# Adjusting pressure to reach a set lattice parameter c for YNbO4 (Cmmm)

Runs with PBE in VASP 6.6.1 are used to locate the pressure at which the lattice parameter c of YNbO4 (Cmmm) equals 3.233 Å, within 0.001 Å. Settings that can be run are limited to 0, 2.5, 5 and 7.5 GPa.

Starting at 0 GPa, the result is 3.243 Å.
With the value too high, 2.5 GPa is taken next, since pressure usually shortens the lattice parameters. Obtained: 3.233 Å.
The target was 3.233 Å, and this result is within tolerance. Done.